CsTiBr3 (P6_3/mmc): biaxial strain in the (0001) plane needed for a given density

Target: a density of 4.452 g/cm³ (within 0.010 g/cm³) for CsTiBr3 (P6_3/mmc). The biaxial strain in the (0001) plane is varied and each setting is calculated with PBEsol in VASP 6.6.1. The answer is limited to the computed settings, which are 0, +1, +2 and +3 %.

The search begins at 0 % with a result of 4.663 g/cm³. So far the value is too high. It is known that stretching a crystal usually lowers its density. Accordingly +2 % is tried next and yields 4.521 g/cm³. A straight line through the last two runs reaches the target at about +3.0 %. The nearest available setting, +3 %, gives 4.451 g/cm³. This value is close enough to 4.452 g/cm³, so no further runs are needed. Total: three runs.